Target for this search: a minimum direct gap of 1.33 eV, within 0.10 eV, among 9 crystals of space group R3m. The candidates are calculated one by one with PBE in ABINIT. Structural relaxation was carried out separately, with PBEsol, before the present calculations.

The mean atomic mass is already known for every candidate and is listed below.

```
candidate  mean atomic mass (u)
ScZnAlO4                  28.76
InGaZnO4                  44.85
AlBAs2                    46.91
AlBP2                     24.93
MgSnSeS                   63.51
AlBN2                     16.45
AlGaO3                    28.94
MgScGaO4                  29.00
CdZnS2                    60.48
```

In earlier work on crystals of space group R3m, crystals with a higher mean atomic mass have mostly shown a smaller minimum direct gap. The next candidate is chosen with this in mind. The search began with AlBP2. Its minimum direct gap came out as 1.48 eV. As the value is too high, the search moved to a higher mean atomic mass, choosing ScZnAlO4 (28.76 u). The calculation gave 3.29 eV. Against expectation, ScZnAlO4 gave a result further from the target. The mean atomic mass does not account for everything, and the search goes on. As the value is too high, the search moved to a higher mean atomic mass, choosing AlBAs2 (46.91 u). The calculation gave 0.54 eV. The straight line through the two latest results met the target at a mean atomic mass of about 41.70 u, and InGaZnO4, at 44.85 u, was the nearest candidate left. It gave 1.31 eV. This identifies the crystal in question, and no further candidates were examined.